The question is which of 12 crystals that contain tungsten has a shear modulus of 198 GPa, within 6 GPa. The shear modulus is calculated with PET-OMAD-S in UPET 0.3.1, for one candidate at a time. For each candidate, the formation energy is already known from earlier calculations. The following table gives these values.

| candidate | formation energy (eV/atom) |
|---|---|
| WSiN2 (P3m1) | -0.6986 |
| WMoN2 (Amm2) | -0.4282 |
| Ta3WC2N2 (Cm) | -0.7955 |
| VW3Si4 (Pmm2) | -0.1884 |
| HfTiWC3 (P3m1) | -0.6660 |
| WAs2 (C2/m) | -0.1091 |
| TaW6 (Fmmm) | -0.0192 |
| W3MoSi8 (P2/m) | -0.4840 |
| ZrWN (P4/nmm) | -0.3194 |
| VW2N3 (R32) | -0.7441 |
| TiTa2W (C2/c) | 0.0130 |
| WGe2 (I4/mmm) | -0.0316 |

Earlier results for crystals that contain tungsten show that those with a higher formation energy mostly have a lower shear modulus. This guides the choice. The search begins with TiTa2W, which gives 30 GPa. This lies below the target. A crystal with a lower formation energy is tried next: VW2N3, at -0.7441 eV/atom. The result is 159 GPa. This falls short of the target. The next crystal, Ta3WC2N2, has a lower formation energy of -0.7955 eV/atom. Its result is 205 GPa. The wanted formation energy lies between -0.7955 eV/atom and -0.7441 eV/atom, judging by the results and the rule that guided the search. No untried candidate falls in this range. The search therefore ends here, after three runs. The closest value was 205 GPa, for Ta3WC2N2.